## A crystal with the wanted ionisation energy, picked from films with (10-10) faces

Goal: find which of 14 films with (10-10) faces has an ionisation energy of 5.293 eV, within 0.200 eV. We calculate the ionisation energy one candidate at a time with HSE06@PBE in GPAW. All geometries had been relaxed with PBEsol before this step.

Below is the band gap per candidate, as found in earlier calculations.

\begin{tabular}{lrrr}
\hline
candidate & crystal structure & film & band gap (eV) \\
\hline
KTlCl2(10-10) & P-3m1 & 3.7 Å & 4.3 \\
BaNaP(10-10) & P-62m & 6.8 Å & 1.1 \\
Ga3SbAs2(10-10) & – & 10 Å, Sb at the surface & 0.8 \\
CdS(10-10) & wurtzite & 7.1 Å & 2.5 \\
ZnO(10-10) & wurtzite & 11.2 Å & 2.6 \\
AlP(10-10) & wurtzite & 6.7 Å & 2.6 \\
ZnTe(10-10) & P6\_422 & 13.5 Å & 1.4 \\
Si5Se2O8(10-10) & – & 7 Å, Se at the surface & 2.6 \\
BaNaBi(10-10) & P-62m & 14.8 Å & 0.8 \\
GaAs(10-10) & wurtzite & 3.5 Å & 2.4 \\
NaLi2H3(10-10) & P-3m1 & 13.1 Å & 3.8 \\
GaP(10-10) & wurtzite & 13.3 Å & 2.0 \\
BN(10-10) & wurtzite & 6.6 Å & 5.5 \\
MgSe(10-10) & wurtzite & 18.3 Å & 3.5 \\
\hline
\end{tabular}

For films with (10-10) faces, past results show band gap and ionisation energy mostly rising together: a larger band gap, a higher ionisation energy. That steers the search. First candidate: GaAs(10-10), with an ionisation energy of 5.662 eV. Since the value exceeds the target, the next candidate is ZnTe(10-10), whose band gap is smaller at 1.4 eV. Its result is 5.263 eV. This one fits 5.293 eV within the tolerance, so the search ends here after two runs.